Search among crystals of space group Imm2 for a crystal with a prescribed formation energy

It was to be determined which of 13 crystals of space group Imm2 has a formation energy of -1.3552 eV/atom within 0.0900 eV/atom. Candidates were calculated one after the other using the unnamed plane-wave code at the PBE level.

From earlier calculations, the following values of volume per atom are available for the candidates.

```
candidate    volume per atom (Å³)
Al2GaAs3                   23.572
Al2GaSb2As                 27.844
HfTiMoO6                   10.197
YScAlN3                    11.757
HfTiNbO6                   10.329
Ti3WCN                     12.883
Si3Ge3N8                    9.320
Cd5Hg2Te6Se                35.395
ZnCd2Se3                   27.519
Al2Ga3SbAs4                24.851
W2MoSi4Ge2                 14.223
ZrNb2Cr2N5                 10.371
ZrHf2TaNbN5                11.424
```

Since, for crystals of space group Imm2, a larger volume per atom has mostly been accompanied by a higher formation energy in earlier results, candidates are chosen with this in view.

Al2GaSb2As was calculated first, yielding a formation energy of -0.2342 eV/atom. Since the last result was too high, a candidate with a smaller volume per atom was taken. For W2MoSi4Ge2 (14.223 Å³), -0.2407 eV/atom was obtained. A result above the target was obtained, so HfTiMoO6 was selected, having a smaller volume per atom of 10.197 Å³. The calculation gave -2.5641 eV/atom. Drawing a straight line through the previous two results pointed to a volume per atom of about 12.292 Å³. Among those left, YScAlN3 (11.757 Å³) was closest. Its result was -1.3867 eV/atom. The target of -1.3552 eV/atom is thus met within the tolerance, and the search is concluded after four runs.